Finding the pressure that gives Si7GeC6 (Cm) a chosen lattice parameter b

At which pressure does the lattice parameter b of Si7GeC6 (Cm) reach 3.0696 Å, within 0.0070 Å? Calculations with r2SCAN in VASP 6.6.1 answer this. The choice is limited to 0, 2, 4 and 8 GPa, since runs are possible only there.

At 2 GPa, the first run gives 3.0840 Å. So far the result is too high, and pressure usually shortens the lattice parameters. The search therefore continues with 8 GPa, giving 3.0364 Å.

The last two runs, joined by a straight line, point to about 3.8 GPa. At 4 GPa, the nearest available setting, the value is 3.0656 Å. That is close enough to 3.0696 Å. The search needed three runs in all.